## Target density among crystals of space group P4/mmm

The aim is to find, among 13 crystals of space group P4/mmm, a crystal whose density is 5.27 g/cm³ within 0.40 g/cm³. Each candidate is calculated in turn with PET-OMat-S in UPET.

For all candidates, the mean atomic mass is known in advance, as listed below.

| candidate | mean atomic mass (u) |
|---|---|
| ScTi2BiO6 | 45 |
| Ga3Ni9C | 58 |
| PtRu7 | 113 |
| Ba2MnHgS4 | 82 |
| Ga2CuPt | 100 |
| GaPt6Sn | 170 |
| Mn6GePb | 76 |
| Co2RuSi3 | 51 |
| MgTiCu2 | 50 |
| Al10Ni3Rh2 | 43 |
| Mn2ZnAg | 71 |
| LiBiS2 | 70 |
| CoAu | 128 |

Among crystals of space group P4/mmm, a higher mean atomic mass mostly goes with a higher density. This is known from earlier results. We use it to choose the next candidate.

The search starts with CoAu, which gives 14.58 g/cm³. This result is too high, so the next candidate should have a lower mean atomic mass. It is Al10Ni3Rh2, with a mean atomic mass of 43 u, and gives 4.54 g/cm³. Drawing a straight line through the last two results gives a mean atomic mass near 49 u. MgTiCu2, with a mean atomic mass of 50 u, is the nearest candidate left and yields 5.47 g/cm³. This value is within the tolerance. The search ends with this crystal, after three runs.